Searching crystals that contain potassium for a given Young's modulus

This entry searches 11 crystals that contain potassium for one with a Young's modulus of 64.46 GPa, within 1.00 GPa. Each candidate is calculated in turn with PET-MAD-S 1.6+D3(BJ) in UPET.

The volume per atom of each candidate comes from earlier calculations and is collected in the following table.

```
candidate	volume per atom (Å³)
KLaBrCl3 (R3m)	31.0
K2Ca2BrCl5 (Cmmm)	31.2
KSbS2 (R-3m)	25.8
KHgSb (P6_3/mmc)	33.0
KLaBr4 (R-3m)	34.6
Cs7KF8 (Fm-3m)	25.8
RbK5F6 (C2/m)	19.0
Rb2KF3 (C2/c)	20.7
KYS2 (R-3m)	25.4
KNaSe (P4/nmm)	30.4
KGaTeS (R3m)	33.7
```

The choice here is guided by earlier results for crystals that contain potassium, where a larger volume per atom has mostly come with a lower Young's modulus.

The search starts with KHgSb, which gives 43.62 GPa.

Too low. Moving to a smaller volume per atom, the next choice is KSbS2 (25.8 Å³), which yields 63.88 GPa.

This crystal is within the tolerance, and the search is complete.